The aim is the strain along [001] under uniaxial stress that brings the volume per atom of TiN (rock salt) to 9.64 Å³, within 0.02 Å³. Calculations with PBE in VASP 6.6.1 answer this. Computations were restricted to 0, +1.2, +2.4 and +3.6 %.

A first run at 0 % gives 9.59 Å³. The value so far is too low. Since stretching a crystal usually gives it more volume, the next setting is +1.2 %, which gives 9.67 Å³. The target of 9.64 Å³ falls between the results for 0 % and +1.2 %, two adjacent settings, and no available setting reaches it within tolerance. The closest run is +1.2 %, giving 9.67 Å³. Straight-line interpolation puts the target at roughly +0.8 %.